One candidate at a time, MACE-MPA-0 calculations in MACE give the elastic constant C12 of 12 crystals with the fluorite structure, with the aim of reaching 72 GPa within 5 GPa.

Earlier calculations give the following mean nearest-neighbour distance for each of the candidates.

| candidate | mean nearest-neighbour distance (Å) |
|---|---|
| ZrSe2 | 2.85 |
| TbH2 | 2.26 |
| HgSn2 | 3.07 |
| NiPt2 | 2.50 |
| CrH2 | 1.78 |
| AuSn2 | 2.95 |
| NiSi2 | 2.36 |
| NbH2 | 1.97 |
| NiAs2 | 2.56 |
| ZrO2 | 2.23 |
| ZrS2 | 2.71 |
| BaF2 | 2.73 |

Since earlier results for crystals with the fluorite structure show that those with a larger mean nearest-neighbour distance mostly have a lower elastic constant C12, the mean nearest-neighbour distance of each candidate offered a guide to where its elastic constant C12 would lie.

The first result is that of AuSn2: 54 GPa. With the value too low, a candidate with a smaller mean nearest-neighbour distance follows. ZrSe2, whose mean nearest-neighbour distance is 2.85 Å, gives 63 GPa. A straight line through the last two results puts the target at a mean nearest-neighbour distance of about 2.75 Å. Of the candidates left, BaF2 comes nearest (2.73 Å), and it gives 41 GPa. The result for BaF2 moved away from the target, against the rule of thumb, so the mean nearest-neighbour distance is not all that counts. The search continues. With the value too low, a candidate with a smaller mean nearest-neighbour distance follows. NiAs2, whose mean nearest-neighbour distance is 2.56 Å, gives 96 GPa. The last two results, joined by a straight line, point to a mean nearest-neighbour distance of about 2.63 Å. Running ZrS2 (2.71 Å), the nearest remaining, gives 72 GPa. With this, the search has found the crystal it was looking for after five runs.